The target is a band gap of 3.777 eV for SrCaHf2O6 (P4/mmm), with a tolerance of 0.006 eV. The setting varied is pressure, and each point is calculated with PBE in CP2K. Only 0, 3, 6 and 12 GPa can be used as settings for the runs.

Starting from 0 GPa gives 3.732 eV.

Since the first run, at the extreme setting, came out too low, the search can only move in one direction. 6 GPa comes next and gives 3.792 eV.

The target lies between the results at 0 GPa and 6 GPa, so the next run is at 3 GPa, between them. It gives 3.764 eV.

No available setting reaches the target of 3.777 eV within the tolerance. The target lies between the results at the neighbouring settings 3 GPa and 6 GPa, but neither is close enough. The closest is 3 GPa, with 3.764 eV. A straight line between the two results reaches 3.777 eV at about 4.4 GPa.